The question here is at which pressure the linear thermal expansion coefficient at 300 K of Al (fcc) reaches 11 ×10⁻⁶/K, within 1 ×10⁻⁶/K, and calculations with PBEsol in Quantum ESPRESSO 7.5 are used to answer it. It should be kept in mind that the available settings are restricted to 0, 3, 6 and 12 GPa, and no calculation can be performed between or beyond them.

The first run, at 0 GPa, gives 19 ×10⁻⁶/K. The search began at an end of the available settings, where the result proved too high. With every remaining option on the opposite side, the natural next step was 3 GPa, and it produced 16 ×10⁻⁶/K. On a linear estimate based on the last two runs the target lies at roughly 8.0 GPa. Of the settings available, 6 GPa comes closest, and there the result is 14 ×10⁻⁶/K. A straight line through the last two runs reaches the target at about 10.5 GPa. The nearest available setting is 12 GPa, which gives 11 ×10⁻⁶/K. This meets the target 11 ×10⁻⁶/K within the tolerance, which concludes the search after four runs.